Task: find the biaxial strain in the (110) plane at which Ge3N4 (I-43d) has a band gap of 1.755 eV, within 0.010 eV. The runs use PBE in VASP. The choice of setting is limited to -2.25, -1.5, -0.75 and 0 %.

We begin at -0.75 % and get 1.682 eV. The value is below the target. The direction is not yet known. A second run at 0 % gives 1.597 eV.

Draw a straight line through the last two results. It meets the target near -1.39 %. So the next run is at -1.5 %, which gives 1.755 eV. The result is close enough to 1.755 eV. The search ends after three runs.

The table below lists all runs in the order in which they were made.

```
strain (%)  band gap (eV)
-0.75               1.682
0                   1.597
-1.5                1.755
```